We calculate the minimum direct gap of 9 crystals that contain sulfur one after the other with PBEsol in Quantum ESPRESSO, until a value lies within 0.1 eV of 1.6 eV. All calculations used structures relaxed beforehand with PBE.

Known values of mean atomic mass for all candidates:

```
candidate         structure  mean atomic mass (u)
Cd3PbS4                 R3m                 84.08
CdPbSeS              P6_3mc                107.66
HgSO4                 F-43m                 49.44
Zn2BeHgS4              P3m1                 58.58
Zn2BeTeS2              Imm2                 55.25
Li2S           antifluorite                 15.31
Zn3Pb3TeSe3S2          P31m                103.86
Zn5CdSe3S3             P3m1                 64.37
Ag3SI                    R3                 96.51
```

The search draws on a trend seen earlier for crystals that contain sulfur: a higher mean atomic mass mostly comes with a smaller minimum direct gap.

1. Candidate 1, Zn5CdSe3S3, yields 1.0 eV.
2. Too low. Next is HgSO4, whose mean atomic mass is lower at 49.44 u. Result: 1.6 eV.

This is the crystal the search was looking for.